Which of 13 crystals of two elements has a maximum zone-centre phonon frequency without LO shift of 1023.54 cm⁻¹, within 20.00 cm⁻¹? To find out, we calculate the maximum zone-centre phonon frequency without LO shift for one candidate after another with PET-MAD-S 1.6 in UPET 0.3.1.

We start from the mean nearest-neighbour distance of each candidate, which earlier calculations provide, as shown in the following table.

| candidate | mean nearest-neighbour distance (Å) |
|---|---|
| LiAg (CsCl type) | 2.727 |
| Rh7Sn (Fm-3m) | 2.725 |
| NbMo (Imma) | 2.760 |
| ZnSe (P6_422) | 2.495 |
| WO3 (P-42_1m) | 1.780 |
| V4C3 (Cmmm) | 2.013 |
| OsP2 (Pnnm) | 2.276 |
| Zr3C2 (P6_3/mmc) | 2.279 |
| Ge3N2 (R-3m) | 2.178 |
| GaSn (I-4m2) | 2.833 |
| V2Al5 (P4/mbm) | 2.640 |
| Ga3In5 (Pmmm) | 3.129 |
| ZrNi2 (cubic Laves) | 2.589 |

Earlier results for crystals of two elements show that those with a larger mean nearest-neighbour distance mostly have a lower maximum zone-centre phonon frequency without LO shift, and this guides which candidate to try next.

A first calculation for Ga3In5 gives a maximum zone-centre phonon frequency without LO shift of 132.91 cm⁻¹.

Because the result is too low, we choose WO3 next, whose mean nearest-neighbour distance of 1.780 Å is smaller. Its value is 1031.07 cm⁻¹.

With this result the search is complete, as this crystal is the one we set out to find.